# Finding the biaxial strain in the (0001) plane that gives B6P (R-3m) a chosen density

This section determines the biaxial strain in the (0001) plane that brings the density of B6P (R-3m) to 2.670 g/cm³ within 0.008 g/cm³. The calculations use WC in Quantum ESPRESSO. The setting must come from the list -1.2, 0, +1.2 and +2.4 %, as these are the only values at which a run is possible.

We start the search at 0 %, which gives 2.614 g/cm³.

The value so far is too low. Since stretching a crystal usually lowers its density, the next run moves to −1.2 %, which gives 2.666 g/cm³. With this value inside the tolerance, the search stops. It takes two runs in all.